### Minimum direct gap target across crystals that contain indium

Goal: among 13 crystals that contain indium, find one with a minimum direct gap of 1.6 eV, within 0.1 eV. Minimum direct gap is calculated one candidate at a time with LDA in FLEUR MaX-R8.1. These calculations start from structures relaxed with PBE. Mean atomic mass is already known for all candidates:

```
candidate   structure  mean atomic mass (u)
Al2GaInO6          R3                    33
Al2InAs3         Imm2                    66
AlInAs2         P-4m2                    73
AlInP2            R3m                    51
Lu2In3N5         Immm                    76
Sc4AlInN6        C2/m                    34
AlGaIn2O6       P-6m2                    42
AlIn3O6            R3                    47
ScInN2           P3m1                    47
GaInCu2S4         I-4                    55
Al2InSb3         Imm2                    89
Sc2Hf2InN5       R-3m                    63
Y2ScInN4        I-4m2                    49
```

Guide for the selection: in earlier results for crystals that contain indium, mean atomic masses and minimum direct gaps mostly move in opposite directions.

Starting point AlGaIn2O6, result 1.8 eV.

Result too high. Next candidate AlIn3O6, mean atomic mass 47 u, higher than before. Result 1.6 eV.

Result for AlIn3O6, 1.6 eV, satisfies the target of 1.6 eV after two runs.